The task: find one of 10 crystals of two elements whose minimum direct gap is 1.4 eV, within 0.1 eV. We calculate candidates one by one with GLLB-SC in GPAW. We take the structures as relaxed with r2SCAN+rVV10.

For all candidates the mean atomic mass is known in advance. Here it is:

\begin{tabular}{lrr}
\hline
candidate & structure & mean atomic mass (u) \\
\hline
PbS & Cmcm & 119.63 \\
PbI2 & CdI2 type & 153.67 \\
PbO & Pbcm & 111.60 \\
MoTe2 & P6\_3/mmc & 117.05 \\
GaN & P6\_3/mmc & 41.87 \\
SiH & P-3m1 & 14.55 \\
AlN & P6\_3/mmc & 20.49 \\
SnSe & Pnma & 98.84 \\
MoO3 & Pnma & 35.99 \\
BN & P6\_3/mmc & 12.41 \\
\hline
\end{tabular}

Earlier data on crystals of two elements show a trend. Those with a higher mean atomic mass mostly have a smaller minimum direct gap. We let this trend guide the search.

GaN goes first. It gives 3.1 eV. We need a lower value, so we move to a higher mean atomic mass. SnSe has 98.84 u and gives 1.4 eV. So this crystal is the one we want. The search ends.